Which of 12 elemental crystals has an elastic constant C11 of 161.60 GPa, within 10.00 GPa? I calculate the elastic constant C11 one candidate at a time with rev-vdW-DF2 in CP2K. Earlier calculations give the mean nearest-neighbour distance of each candidate:

| candidate | structure | mean nearest-neighbour distance (Å) |
|---|---|---|
| Ag | bcc | 2.839 |
| Au | fcc | 2.917 |
| Sn | diamond | 2.892 |
| In | bcc | 3.296 |
| W | bcc | 2.745 |
| Rb | bcc | 4.834 |
| Ta | bcc | 2.859 |
| Au | bcc | 2.840 |
| Cu | fcc | 2.565 |
| Nb | bcc | 2.861 |
| Pt | fcc | 2.797 |
| Li | bcc | 3.003 |

I rely on a trend from earlier results for elemental crystals: those whose mean nearest-neighbour distance is larger mostly have an elastic constant C11 that is lower.

The first candidate is W, and its elastic constant C11 comes out as 532.50 GPa. Above the target, so the next candidate should have a larger mean nearest-neighbour distance. Rb, at 4.834 Å, gives 4.98 GPa. Too low. I pick Li, with a smaller mean nearest-neighbour distance of 3.003 Å, and get 15.09 GPa. Below the target, so the next candidate should have a smaller mean nearest-neighbour distance. Pt, at 2.797 Å, gives 326.54 GPa. Fitting a straight line to the last two results gives a mean nearest-neighbour distance of about 2.906 Å. The nearest candidate left is Au (fcc), at 2.917 Å, which gives 176.27 GPa. Search ended without a match. The results and the guiding rule point to a mean nearest-neighbour distance between 2.917 Å and 3.003 Å, but none of the remaining candidates falls in that interval. Closest result: Au (fcc), with 176.27 GPa.